This workflow searches for the biaxial strain in the (0001) plane that brings the volume per atom of Cu6PtIr3 (P-6m2) to 13.061 Å³ (tolerance 0.040 Å³). Each run is a PET-OMAD-S calculation in UPET 0.3.1. No intermediate settings are available, as runs are limited to -2.4, -1.2, 0, +1.2 and +2.4 %.

Starting at 0 % gives a value of 12.854 Å³.

Because stretching a crystal usually gives it more volume and the current value is too low, the workflow selects +1.2 % as the next setting. It returns 13.041 Å³.

The result is close enough to 13.061 Å³, and the search stops here after two runs.